The question is which of 11 crystals that contain aluminium comes within 0.05 eV of a band gap of 2.04 eV. Calculations with PBEsol in VASP check one candidate at a time.

From earlier calculations, the candidates have the following mean nearest-neighbour distances:

<table>
<tr><th>candidate</th><th>structure</th><th>mean nearest-neighbour distance (Å)</th></tr>
<tr><td>AlGa4InP6</td><td>R3</td><td>2.3689</td></tr>
<tr><td>Al8Cu3Rh</td><td>C2</td><td>2.4940</td></tr>
<tr><td>V3Al</td><td>Pm-3n</td><td>2.4467</td></tr>
<tr><td>TiNbAl2Co2Pt2</td><td>Pmmm</td><td>2.6130</td></tr>
<tr><td>AlGa3Cu4O8</td><td>C2/m</td><td>1.8774</td></tr>
<tr><td>ZrAl6W</td><td>C2/m</td><td>2.6988</td></tr>
<tr><td>Sc2AlGaN4</td><td>Imm2</td><td>2.0825</td></tr>
<tr><td>YV2AlO8</td><td>I-4</td><td>1.7994</td></tr>
<tr><td>AlRuBi2O6</td><td>Fm-3m</td><td>2.0523</td></tr>
<tr><td>Al2GaInN4</td><td>P4/mmm</td><td>2.0390</td></tr>
<tr><td>ScAlGaInS6</td><td>Cm</td><td>2.3701</td></tr>
</table>

The choice follows a trend seen in earlier results for crystals that contain aluminium. Those with a larger mean nearest-neighbour distance mostly have a smaller band gap.

For TiNbAl2Co2Pt2, the first candidate, the calculation gives 0.00 eV. Since the value is too low, we choose YV2AlO8, whose mean nearest-neighbour distance is smaller at 1.7994 Å. Its result is 2.05 eV. The value falls within the tolerance, which makes this the crystal the search looks for.